### The share of Bi replaced by Sb at which AlBiO3 (R3c) reaches a chosen lattice parameter a

At which share of Bi replaced by Sb does the lattice parameter a of AlBiO3 (R3c) reach 5.3810 Å, within 0.0004 Å? To answer this I ran calculations with r2SCAN in the unnamed code. As it stands, we can compute results at 0, 7.14, 12.5 and 25 % and at no other settings.

The first run, at 0 %, gave 5.3726 Å. 12.5 % was tried next, because the first run, made at the end of the range of settings, gave a value that was too low and left candidates on one side only. It gave 5.3755 Å. The value moved toward the target without reaching it. Continuing in the same direction, the run at 25 % gave 5.3808 Å. As this is within the tolerance, no further runs were needed. The search took three runs in total.